**Finding the biaxial strain in the (001) plane that gives GaAlN2 (P-4m2) a chosen mean nearest-neighbour distance**

Using PBEsol in VASP 6.6.1, we look for the biaxial strain in the (001) plane that brings the mean nearest-neighbour distance of GaAlN2 (P-4m2) to 1.922 Å, within 0.001 Å. Keep in mind that the settings are fixed in advance. Only 0, +0.8, +1.6 and +2.4 % can be used.

The first run, at +0.8 %, gives 1.913 Å.

To correct a value that is too low, we use the fact that stretching a crystal usually moves its atoms apart. This leads to +2.4 %, and the run gives 1.922 Å.

This is within the tolerance, so the search ends after two runs.